**Data on Ga3NO3 (R-3m): band gap versus strain along [11-20] under uniaxial stress**

This section follows a search for the strain along [11-20] under uniaxial stress that brings the band gap of Ga3NO3 (R-3m) to 3.07 eV, with a tolerance of 0.01 eV, based on HSE06@PBE runs in GPAW 26.7.0. The crystal structures used here had been relaxed beforehand with PBE. Runs are available at -1, 0, +1 and +2 % and at no other settings, which means the setting in question can only be one of these.

A first calculation at 0 % yields 3.05 eV.

Being too low, this value calls for a second run to settle the direction, made at −1 % and giving 3.07 eV.

The result is within the tolerance of the target, which concludes the search.